We are looking among 10 crystals of space group P4/mmm that contain sulfur for one with an elastic constant C44 of 24.2 GPa, give or take 1.0 GPa. Each candidate is calculated separately with PET-MAD-S 1.6 in UPET.

Earlier calculations provide the mean nearest-neighbour distance for every candidate, listed in the following table.

| candidate | mean nearest-neighbour distance (Å) |
|---|---|
| BeHgS2 | 2.571 |
| K2ZrWS6 | 2.597 |
| NbSF2 | 2.116 |
| GeSnS2 | 2.819 |
| Cd6TeSe2S3 | 2.756 |
| CaGe3Se2S2 | 2.813 |
| ZnHgS2 | 2.650 |
| K4Cd2CS2 | 2.870 |
| Rb4Cd2CS2 | 2.979 |
| TaSF2 | 2.110 |

Among crystals of space group P4/mmm that contain sulfur, a larger mean nearest-neighbour distance has mostly gone with a lower elastic constant C44 in earlier results. That guides which candidate we try. For Rb4Cd2CS2, the first candidate, the elastic constant C44 is 3.0 GPa. Too low. We move to a smaller mean nearest-neighbour distance and take BeHgS2, with 2.571 Å, which gives 46.2 GPa. The linear estimate from the last two results is a mean nearest-neighbour distance of about 2.779 Å. Of those left, Cd6TeSe2S3 is nearest at 2.756 Å: 28.5 GPa. A straight line through the last two results puts the target at a mean nearest-neighbour distance of about 2.801 Å. The nearest remaining candidate is CaGe3Se2S2, at 2.813 Å, and it gives 24.1 GPa. The search stops with this crystal, since it is the one we were looking for.